## Selecting a crystal by band gap from crystals of space group P3m1

Among 14 crystals of space group P3m1, we look for one whose band gap equals 0.58 eV, within 0.05 eV, calculating one candidate after another with LDA in GPAW 26.7.0. All calculations use structures relaxed beforehand with r2SCAN.

For all candidates, the mean atomic mass is available beforehand, as listed below.

| candidate | mean atomic mass (u) |
|---|---|
| In2NiAg | 99.1 |
| SrAlSnH | 58.6 |
| MgCdHgTe3 | 120.0 |
| AlGaBi2 | 128.7 |
| Zn2CdHgS4 | 71.5 |
| Zn6Te3Se2S | 80.4 |
| Al2GaIn3N6 | 46.0 |
| ZrHfAlN3 | 56.5 |
| InAu2Pd | 153.8 |
| Si2Ge | 42.9 |
| CoNiPdSi6 | 43.6 |
| AlIn3PN3 | 55.6 |
| AlB2N3 | 15.1 |
| SiC2 | 17.4 |

Among crystals of space group P3m1, a higher mean atomic mass mostly goes with a smaller band gap, according to earlier results. The search uses this to choose among the candidates. The first candidate is MgCdHgTe3, with a band gap of 0.21 eV. Too low, so we turn to In2NiAg, whose mean atomic mass of 99.1 u is lower. It gives 0.00 eV. The value for In2NiAg departs from the target instead of approaching it, so the mean atomic mass alone does not guide the search reliably. Further candidates follow. Since the value is too low, the next choice is Zn2CdHgS4, with a lower mean atomic mass of 71.5 u. The calculation returns 0.47 eV. We next calculate SrAlSnH, whose mean atomic mass of 58.6 u lies nearest to the estimate of about 65.0 u from a straight line through the last two results. It gives 0.61 eV. This crystal matches the target of 0.58 eV, so no further candidate is needed.